# Minimum direct gap of SrSnO3 (cubic perovskite) as a function of strain along [001] under uniaxial stress

Calculations with PBE in Quantum ESPRESSO are used to determine the strain along [001] under uniaxial stress at which SrSnO3 (cubic perovskite) has a minimum direct gap of 1.76 eV, within 0.02 eV. Calculations are available only at -2, -1, 0, +1 and +2 %, so the question can be answered only for these settings.

Starting at -1 %, the calculation returns 1.83 eV.

This is above the target, and a single run does not show in which direction to move, so a second run is made at 0 %. It gives 1.76 eV.

The result is close enough to the target value of 1.76 eV, so the search ends after two runs.